**Search for the biaxial strain in the (0001) plane that gives WMoTe4 (P-3m1) the wanted in-plane stress**

At which biaxial strain in the (0001) plane does the in-plane stress of WMoTe4 (P-3m1) reach -1.215 GPa, within 0.200 GPa? This was determined with rev-vdW-DF2 calculations in VASP. Runs are restricted to -1.6, -0.8, +0.8 and +1.6 %.

The search begins at -1.6 %, where the result is -2.582 GPa.

Because more stretching needs more tensile stress, a result that is too low points to -0.8 % as the next setting. That run gives -1.252 GPa.

Since this is within the tolerance, no further runs are needed, and the search is complete after two runs.